At which biaxial strain in the (0001) plane does the mean nearest-neighbour distance of ZnTe (wurtzite) come to 2.666 Å, within 0.004 Å? I tried to answer this with PET-OMat-S calculations in UPET 0.3.1. The settings available to me were limited to -1.2, 0, +1.2 and +2.4 %.

I began with 0 %, which gives 2.678 Å. So far the value was too high. It is well established that stretching a crystal usually moves its atoms apart, so the next setting to try was -1.2 %, and it gave 2.658 Å. No available setting meets the target of 2.666 Å within the tolerance. It sits between the results for -1.2 % and 0 %, which are neighbours, and the nearer one is -1.2 % at 2.658 Å. Interpolating linearly between the two puts the target at about -0.7 %.